Which of 14 films with (100) faces has an electron affinity of 2.60 eV, to within 0.08 eV? We calculate the electron affinity one candidate at a time with HSE06@PBE in GPAW. We took the structures as relaxed with PBEsol and did not relax them again. The band gap of each candidate is known from previous calculations and is given in the table.

```
candidate,crystal structure,film,band gap (eV)
GaAlP2(100),Pmn2_1,7.7 Å,2.596
Ga3SbAs2(100),Imm2,8.2 Å,1.441
InAlN2(100),Pmn2_1,4.9 Å,1.849
LiSiNO(100),Pca2_1,13.0 Å,5.141
GaInN2(100),Pmn2_1,6.7 Å,1.915
Al3Sb2P(100),Imm2,10.5 Å,1.237
Y10Se2O13(100),–,"11 Å, Se at the surface",2.376
Ga2AsP(100),P-4m2,17.7 Å,1.553
AlIn2As3(100),I-4m2,4.2 Å,2.147
NaLiGa2Te4(100),I-4,10.1 Å,2.329
CsSrBr3(100),Pnma,12.6 Å,5.307
PbClF(100),P4/nmm,8.1 Å,4.909
YTaO4(100),P2_1,10.2 Å,4.854
ZrHfO4(100),P2_1,5.0 Å,5.140
```

Earlier work on films with (100) faces shows that their electron affinities mostly fall as their band gaps grow, so the band gap of a candidate is a fair guide to its electron affinity.

First we calculate LiSiNO(100) and obtain 1.89 eV.

That falls short. A crystal with a smaller band gap is next, namely GaAlP2(100) at 2.596 eV, giving 3.57 eV.

The result is above the target. Next is PbClF(100), with a larger band gap of 4.909 eV, which gives 2.58 eV.

So this is the crystal that matches the target of 2.60 eV, and the search ends.